## Screening crystals that contain carbon for a target elastic constant C11

The search covers 11 crystals that contain carbon, with the goal of an elastic constant C11 of 399 GPa within 10 GPa. One candidate at a time is calculated with PET-OMat-S, run in UPET 0.3.1.

Earlier calculations provide the formation energy for every candidate. These values are collected in the following table.

```
candidate  structure  formation energy (eV/atom)
VAlC2            R3m                        0.14
NbCrSiC          R3m                       -0.21
Ti2TaAlC2   P6_3/mmc                       -0.78
Nb4GeC3     P6_3/mmc                       -0.56
Ta2NbCN2       P-6m2                       -0.92
Si6SnC           R3m                        0.26
Ti6VC2N5         R3m                       -1.42
Zr5VC4         P-3m1                       -0.62
HfNbCN        I4_1md                       -1.12
V8Al2C3N3       P3m1                       -0.76
TaSiC2           R3m                        0.06
```

Earlier results for crystals that contain carbon show that those with a higher formation energy mostly have a lower elastic constant C11. This trend guides the choice of the next candidate.

For VAlC2, the first candidate, the result is 255 GPa. The value is below the target. The next candidate therefore has a lower formation energy: Zr5VC4, at -0.62 eV/atom, gives 309 GPa. As the result falls short of the target, we turn to a crystal with a lower formation energy, namely Ta2NbCN2 (-0.92 eV/atom), which yields 558 GPa. A straight line through the last two results puts the target at a formation energy of about -0.73 eV/atom. Of the candidates left, V8Al2C3N3 (-0.76 eV/atom) comes nearest, and it gave 398 GPa. This crystal meets the requirement, and the search is complete after four runs.